The minimum direct gap of LiF (wurtzite) depends on the biaxial strain in the (11-20) plane. We seek the setting that gives 10.674 eV, within 0.002 eV, using calculations with PBE0@PBE in GPAW. The structures on which these results rest had been relaxed with PBEsol beforehand. The search is restricted to the settings at which runs can be performed, namely -2, -1, 0, +1 and +2 %.

Starting at -2 %, we obtain 10.679 eV. The first run was made at the extreme setting, and the value obtained is too high. Only settings on one side remain, so -1 % is taken next. It gives 10.674 eV. This agrees with the target within the tolerance, and the search concludes.